The aim is to find the shear strain between [010] and [100] at which WMoN2 (Pmm2) has a Fermi velocity of 5.53 ×10⁵ m/s, within 0.02 ×10⁵ m/s. The runs use PBEsol in VASP 6.6.1. Runs can be made at 0, +2.25, +4.5 and +6.75 % only.

The first run is made at 0 %. The result is 5.62 ×10⁵ m/s.

A result that is too high at an extreme setting leaves settings on one side only. The search therefore continued with +2.25 %. This run gave 5.54 ×10⁵ m/s.

The result lies within the tolerance. No further runs were needed.